Here we search for the share of Ga replaced by Si that gives Ga2PN (P3m1) a lattice parameter a of 3.554 Å, within 0.001 Å, using PBE in VASP. Only the settings 0, 5.56, 12.5 and 25 % are available for runs.

Start with 5.56 %: the result is 3.561 Å. The result lies above the target. A second run at 0 % shows which way to go: it gives 3.555 Å. This meets the target within the tolerance, and the search ends.